**The share of Cd replaced by Zn at which CdSe (wurtzite) reaches the wanted band gap**

For CdSe (wurtzite), we want a band gap of 1.127 eV (within 0.040 eV) and ask which share of Cd replaced by Zn gives it. Calculations with PBEsol in SIESTA were used to find out. Only the settings 0, 25, 50, 75 and 100 % were possible for the runs.

The run at 0 % comes out at 0.694 eV. The value from the first run, at the extreme setting, was too low. With only one direction left to go, we moved on to 50 %. This run gave 0.959 eV. Following a straight line through the two latest points, the target should be at roughly 82 %. At 75 %, the closest setting available, we get 1.153 eV. That is within the tolerance, so the search stops here.